Among 9 crystals of space group Pm we look for a crystal whose effective electron mass is 0.311 mₑ to within 0.020 mₑ. Each candidate is calculated separately with PBE+D3(BJ), using CP2K 2026.2. Values of band gap, known from earlier calculations, are as follows for each candidate.

```
candidate   band gap (eV)
GaInSe2              0.40
Zn4Te2SeS            0.34
BaPbIClF2            3.42
Rb3KCl2F2            4.68
GaIn3S4              0.70
Bi4S4I3Cl            1.44
Si2Ge3SnN8           2.23
Al3InAs2P2           1.05
Si3Ge2SnN8           2.63
```

The choice is guided by a trend seen in earlier results for crystals of space group Pm: where the band gap is larger, the effective electron mass is mostly larger.

For Bi4S4I3Cl, chosen first, the result is 0.372 mₑ. The value is too high. Moving to a smaller band gap, we calculate GaIn3S4, whose band gap is 0.70 eV, and obtain 0.142 mₑ. A straight line through the last two results puts the target at a band gap of about 1.24 eV. Of the remaining candidates, Al3InAs2P2 comes nearest (1.05 eV) and gives 0.330 mₑ. This matches the target of 0.311 mₑ within the tolerance. The crystal sought has been found.